Calculations with SevenNet-l3i5 in SevenNet were used to find, among 12 crystals of space group I4/mmm, one whose elastic constant C33 is 76 GPa, within 7 GPa. One candidate was calculated at a time. Listed below is the mean nearest-neighbour distance of each candidate, taken from earlier calculations.

| candidate | mean nearest-neighbour distance (Å) |
|---|---|
| LaMg2PO2 | 2.30 |
| La2AsO2 | 2.58 |
| Ni2IrSi6 | 2.37 |
| Mg4Sb2O | 2.39 |
| AlCu2 | 2.55 |
| BaSrAs | 3.24 |
| Al2Co2Pt | 2.47 |
| K5Br4Cl | 3.28 |
| TiTa2Mo2C5 | 2.16 |
| Ba5Se4O | 3.07 |
| Ce2CuO4 | 2.20 |
| Ba2Sr2P2O | 2.82 |

For crystals of space group I4/mmm, a larger mean nearest-neighbour distance has been found in earlier results to go mostly with a lower elastic constant C33. The choice was guided by this. For TiTa2Mo2C5, the first candidate, the elastic constant C33 came out as 525 GPa. The result exceeded the target, and K5Br4Cl, whose mean nearest-neighbour distance was 3.28 Å, was chosen for its larger mean nearest-neighbour distance. It gave 29 GPa. The last two results, joined by a straight line, reach the target at a mean nearest-neighbour distance of about 3.17 Å. The candidate nearest to this, BaSrAs (3.24 Å), gave 72 GPa. This lies within the tolerance, and the search was stopped after three runs, with this crystal as the result.